**Finding the strain along [100] under uniaxial stress that sets the volume per atom of ZnBeS2 (P-4m2)**

Which strain along [100] under uniaxial stress gives ZnBeS2 (P-4m2) a volume per atom of 16.533 Å³, within 0.020 Å³? Runs with PET-OMAD-S in UPET 0.3.1 are used to find it. Runs are available only at -3.6, -2.4, -1.2 and 0 %.

The first setting is -3.6 %. It gives 16.261 Å³.
So far the result is too low. Because stretching a crystal usually gives it more volume, the search moved to -2.4 %. That run gave 16.368 Å³.
The last two runs, joined by a straight line, point to about -0.5 %. The next run is at 0 %, the nearest setting. It gives 16.572 Å³.
Since the target is between the results at -2.4 % and 0 %, the next run is at -1.2 %. It gives 16.472 Å³.
The search ends without a match. The target of 16.533 Å³ falls between the results for -1.2 % and 0 %. These are adjacent settings. Neither is within the tolerance. 0 % comes closest, at 16.572 Å³. Interpolating linearly gives about -0.5 %.